Locating a crystal with a set maximum gap near the Fermi level among point defects in crystals that contain aluminium

Sought: one of 10 point defects in crystals that contain aluminium with a maximum gap near the Fermi level of 1.931 eV, within 0.100 eV. Candidates are calculated one at a time with PBEsol in the unnamed code. For each candidate, the distance to the site's neighbours from earlier calculations is:

```
candidate	crystal structure	defect	mean distance to neighbours (Å)
AlIn3P4	P-43m	Hg-doped, cell of 32 atoms	2.5236
AlHO2	Pa-3	F-doped, cell of 32 atoms	1.5024
Al4Bi2O9	Pbam	S-doped, cell of 30 atoms	2.3229
Al3Ga2InAs3P3	Cm	Si-doped, cell of 36 atoms	2.4327
ScAl3O6	R3	F-doped, cell of 40 atoms	2.1384
LaAlO3	R-3c	25% P	2.0999
GaAlP2	R3m	In-doped, cell of 28 atoms	2.5436
Al8SbAs7	C2	Hg-doped, cell of 32 atoms	2.6340
AlGa2P3	P3m1	Pb-doped, cell of 36 atoms	2.6515
SrAl4O7	C2/c	S-doped, cell of 24 atoms	2.2690
```

The choice is guided by earlier results for point defects in crystals that contain aluminium: a larger distance to the site's neighbours usually comes with a smaller maximum gap near the Fermi level.

Hg-doped Al8SbAs7 is calculated first and gives 1.041 eV. The value falls short of the target, so the next candidate has a smaller distance to the site's neighbours. S-doped Al4Bi2O9, at 2.3229 Å, gives 2.356 eV. The last two results, joined by a straight line, suggest a distance to the site's neighbours of about 2.4234 Å. The nearest candidate still available is Si-doped Al3Ga2InAs3P3 at 2.4327 Å. It gives 1.202 eV. No crystal met the search. The wanted distance to the site's neighbours, inferred from the results and the rule guiding the search, lies between 2.3229 Å and 2.4327 Å. No remaining candidate has a value in that range. The result nearest to it was S-doped Al4Bi2O9's, 2.356 eV.